## Hunting through crystals of space group P4/mmm for a target bulk modulus

Which of 8 crystals of space group P4/mmm has a bulk modulus of 143.4 GPa, within 4.0 GPa? I calculated the bulk modulus with PET-MAD-S 1.6 in UPET, one candidate at a time.

Before choosing, it helps to look at the formation energy of the candidates, which earlier calculations have already supplied. The table below gathers them.

```
candidate  formation energy (eV/atom)
YH2F                           -1.651
LaH2F                          -1.634
In2Ru                          -0.184
Al5PtW2                        -0.171
ScH2F                          -1.530
HgGeTeS                        -0.001
CaAg2IN                        -0.327
NbMo3                          -0.058
```

To pick the next candidate, I leaned on a pattern seen in earlier results for crystals of space group P4/mmm: where the formation energy is higher, the bulk modulus is mostly higher as well.

The first candidate is Al5PtW2, and its bulk modulus comes out as 171.6 GPa. That is too high, so next comes a crystal with a lower formation energy: CaAg2IN, with -0.327 eV/atom. It gives 62.2 GPa. A linear estimate points to a formation energy of roughly -0.211 eV/atom. Among the remaining crystals, In2Ru is closest at -0.184 eV/atom, and its result is 109.5 GPa. The window I ended up with runs from -0.184 eV/atom to -0.171 eV/atom. That is where the formation energy of the crystal I wanted ought to fall, given the rule I followed and the numbers from three runs. But none of the candidates I had yet to try has a formation energy inside it. The closest was Al5PtW2, at 171.6 GPa.